The search concerns Si3Ge3N8 (Pm) and asks which share of Ge replaced by Zr brings its band gap to 2.309 eV, within 0.060 eV. The answer is obtained from PBE calculations in GPAW. Calculations are available only at 0, 33.3, 66.7 and 100 %.

Starting at 100 %, the calculation gives 1.943 eV. A value that is too low at the very edge of the range leaves only one direction open. Accordingly, 33.3 % is tried next, with a result of 2.305 eV. This satisfies the tolerance. The search therefore ends, having required two runs in total.